Calculations with PBEsol, performed in VASP, are used to find the biaxial strain in the (001) plane that brings the Fermi velocity of PtRu3 (Imm2) to 3.96 ×10⁵ m/s within 0.01 ×10⁵ m/s. The settings accessible to the calculations are restricted to 0, +0.75, +1.5 and +2.25 %.

At +0.75 %, a value of 3.91 ×10⁵ m/s is obtained. The result falls short of the target. The direction of change cannot be inferred from one run alone, so a second run is made at +1.5 %. It gives 3.85 ×10⁵ m/s. Assuming a linear dependence between the last two points, the target would be reached at about +0.13 %. At 0 %, the nearest setting available, 3.96 ×10⁵ m/s is obtained. This result meets the target within the tolerance. The search was accordingly concluded, three runs having been made in all.